## Control of the lattice parameter c of TaVSi2As2 (P4mm) by the share of As replaced by P

The aim is to find the share of As replaced by P that brings the lattice parameter c of TaVSi2As2 (P4mm) to 7.501 Å within 0.008 Å. We calculate this with PBEsol in the unnamed code. We compute this quantity only at 0, 25, 50, 75 and 100 %.

Starting at 50 %, we obtain a value of 7.545 Å. This is too high, and a single run does not show which way to go, so we add a second run at 100 %, which gives 7.463 Å. A linear estimate from the last two runs puts the target near 77 %, so we run at 75 %, the closest available setting, and obtain 7.501 Å. This result lies within the tolerance, and the search ends.